The runs below search for the strain along [100] under uniaxial stress that gives Cu2ZnSnS4 (I-42m) a volume per atom of 19.546 Å³, allowing 0.005 Å³ either way. They were done with N12 in VASP. Calculations exist at 0, +0.75, +1.5 and +2.25 %. Settings in between were not run.

Starting at 0 %, the calculation gives 19.481 Å³. The value so far is too low. Since stretching a crystal usually gives it more volume, the next run uses +0.75 %, which gives 19.515 Å³. A linear estimate from the last two runs gives about +1.43 %. The next run is therefore at +1.5 %, the nearest available setting, and the result is 19.548 Å³. That lies close enough to the target of 19.546 Å³, so no further runs are needed.

All runs from this section appear in the table that follows, listed in the order they were made.

```
strain (%)  volume per atom (Å³)
0                         19.481
0.75                      19.515
1.5                       19.548
```